At what number of layers is the ionisation energy of SnO (P4/nmm) equal to 5.58 eV, within 0.06 eV? rVV10 calculations in VASP 6.6.1 give the answer. The crystal structures were relaxed beforehand with PBE+D3(BJ). The search is limited to 1, 2, 3 and 5 layers, as runs at other settings are not possible.

The first run, at 2 layers, gives 4.72 eV. Too low. One point gives no direction, so the next run is at 5 layers, with 4.36 eV. The last step moved away from the target, so the search turns to 1 layer on the other side. It gives 5.59 eV. Close enough to the target. Search finished after three runs.

For reference, the runs above are listed here in the order they were done.

\begin{tabular}{lr}
\hline
layers & ionisation energy (eV) \\
\hline
2 & 4.72 \\
5 & 4.36 \\
1 & 5.59 \\
\hline
\end{tabular}